For ZrMoSiGe (Pmmm), we look for the pressure that brings the mean nearest-neighbour distance to 2.658 Å, allowing a tolerance of 0.002 Å. Each run is a calculation with r2SCAN in VASP 6.6.1. We should keep in mind that runs can only be made at the following settings: 0, 3, 6 and 12 GPa.

A first run at 12 GPa yields 2.628 Å. The value so far is too low. Since pressure usually brings the atoms closer together, the next setting should lie on the side this indicates, and so we take 6 GPa, which gives 2.647 Å. If we draw a straight line through the last two points, it meets the target near 2.5 GPa. We take 3 GPa, the closest setting we have, and obtain 2.658 Å. The result is close enough to the target of 2.658 Å, and no further runs are needed.